For K2AlAgCl6 (Fm-3m), the biaxial strain in the (001) plane is sought that gives a volume per atom of 24.56 Å³ to within 0.04 Å³. Each setting is evaluated with PET-MAD-S 1.6+D3(BJ) in UPET. Because the runs were restricted to -0.8, 0, +0.8 and +1.6 %, intermediate settings are not considered here.

For the first run, at 0 %, the value obtained is 24.81 Å³. As the result is too high and stretching a crystal usually gives it more volume, the search moves to −0.8 %. That run gives 24.55 Å³. In total two runs were needed, as this result falls within the tolerance.